From 12 crystals that contain lead, find one with an effective hole mass of 0.666 mₑ, to within 0.050 mₑ. Candidates are calculated singly with PBE in SIESTA 5.4.2. Known band gaps of the candidates, from earlier calculations, are listed below.

| candidate | structure | band gap (eV) |
|---|---|---|
| ZrTi2Pb3O9 | Cmm2 | 2.15 |
| BaSn2PbO6 | Amm2 | 0.46 |
| HgPb3Te4 | R3m | 0.49 |
| KPbCO3F | P-6m2 | 3.20 |
| Cs2CdPbBr3Cl3 | Cmmm | 1.73 |
| LaTaPb2O6 | Amm2 | 2.47 |
| Ca2Hf3PbO9 | P4/mmm | 2.81 |
| HgPb3SeS3 | Pm | 0.52 |
| PbZrO3 | Amm2 | 2.63 |
| SrPbS2O6 | Pm | 3.66 |
| ScTaPb2S6 | C2/m | 0.61 |
| HfAl2PbO6 | Imm2 | 3.04 |

To choose the next candidate, use the trend seen earlier for crystals that contain lead: those with a larger band gap mostly have a larger effective hole mass.

For HfAl2PbO6, the first candidate, the calculation gives 1.281 mₑ. The result lies above the target, so Cs2CdPbBr3Cl3, whose band gap is smaller at 1.73 eV, is tried. It gives 0.353 mₑ. A straight line through the last two results puts the target at a band gap of about 2.17 eV. Of the crystals left, ZrTi2Pb3O9 comes nearest (2.15 eV) and gives 0.578 mₑ. By a linear estimate from the last two results, the target lies at a band gap near 2.31 eV. Closest among the rest is LaTaPb2O6, at 2.47 eV, which gives 1.003 mₑ. Final answer: not found. The search aimed at 0.666 mₑ and was guided by a rule which, with the results in hand, puts the required band gap between 2.15 eV and 2.47 eV. Every untried candidate lies outside this range. Over the four runs, the closest result was 0.578 mₑ, for ZrTi2Pb3O9.